Which of the crystals of space group P3m1 has the wanted elastic constant C33

The search covers 8 crystals of space group P3m1. Goal: an elastic constant C33 of 96 GPa, within 2 GPa. Each candidate is run separately with PET-OMat-S+D3(BJ) in UPET 0.3.1. Known from earlier calculations, the mean nearest-neighbour distance values of the candidates are as follows.

```
candidate    mean nearest-neighbour distance (Å)
Cd2HgTe2Se                                 2.748
Sc2Ga3InN6                                 2.184
GaIn3TeSeS2                                2.603
Pt4SeS7                                    2.399
BiSbSe2                                    2.889
GeSn3Se4S4                                 2.570
MgZnSe2                                    2.481
Zr2HfSeS5                                  2.565
```

For crystals of space group P3m1, a larger mean nearest-neighbour distance has mostly come with a lower elastic constant C33 in earlier results, and the choice uses this.

Sc2Ga3InN6 comes first, with an elastic constant C33 of 415 GPa. To bring the value down, the next candidate has a larger mean nearest-neighbour distance: Cd2HgTe2Se (2.748 Å). It returns 67 GPa. Below target, so GeSn3Se4S4 is chosen for its smaller mean nearest-neighbour distance of 2.570 Å. It yields 31 GPa. The result for GeSn3Se4S4 moved away from the target, against the rule of thumb. Mean nearest-neighbour distance is not all that counts. To bring the value up, the next candidate has a smaller mean nearest-neighbour distance: MgZnSe2 (2.481 Å). It returns 96 GPa. This is the crystal that was looked for.